The question is at which biaxial strain in the (10-10) plane the in-plane stress of AlGa2InO6 (P-3m1) reaches -1.571 GPa, within 0.300 GPa. Calculations with PBE in VASP answer it. The calculations cover only the settings -1.5, -0.75, +0.75 and +1.5 %.

At -1.5 %, the first run gives -3.562 GPa. The next run uses +0.75 % and gives 1.753 GPa. This choice follows from the last result, which was too low, and from the fact that more stretching needs more tensile stress. A straight line through the last two points crosses the target at about -0.66 %. The run at -0.75 %, the nearest setting, gives -1.767 GPa. This is within the tolerance. The search ends here.